We search 9 crystals with the wurtzite structure for a Young's modulus of 236 GPa, allowing a deviation of 8 GPa. The calculations, one candidate at a time, use PET-MAD-S 1.6 in UPET 0.3.1.

From earlier calculations we know the mean nearest-neighbour distance of each candidate, and these values are collected in the table that follows.

| candidate | mean nearest-neighbour distance (Å) |
|---|---|
| HgSe | 2.682 |
| GaN | 1.945 |
| SiGe | 2.402 |
| InN | 2.159 |
| AlAs | 2.458 |
| HgS | 2.568 |
| TaN | 1.967 |
| CdSe | 2.654 |
| HgTe | 2.840 |

For crystals with the wurtzite structure, earlier results suggest that a larger mean nearest-neighbour distance mostly goes with a lower Young's modulus. This trend helps us decide which candidate to try next. We start with AlAs, whose Young's modulus comes out as 100 GPa. The result lies below the target. Following the rule of thumb, we pick a crystal whose mean nearest-neighbour distance is smaller, namely TaN (1.967 Å), and obtain 240 GPa. With this result the search is over, because this crystal is the one being sought.